MgO (rock salt): band gap against biaxial strain in the plane normal to [111]

This run series determines the biaxial strain in the plane normal to [111] at which the band gap of MgO (rock salt) reaches 4.92 eV, within 0.04 eV. Each run is an LDA calculation in the unnamed plane-wave code. Runs are possible only at the following settings: -2.08, -1.67, -1.25, -0.83, 0, +0.42, +0.83, +1.25 and +2.5 %.

The first run is at 0 %. It gives 5.03 eV. The first value exceeds the target. To find the direction, a second run is made at -1.67 %. Its result is 5.25 eV. Fitting a straight line to the last two runs gives an estimate of +0.84 %. The run is made at +0.83 %, the nearest available setting. The result is 4.84 eV. The last two results define a straight line. This line meets the target at about +0.34 %. The next run uses the nearest setting, +0.42 %, and gives 4.94 eV. This value lies within the tolerance. The search is complete after four runs.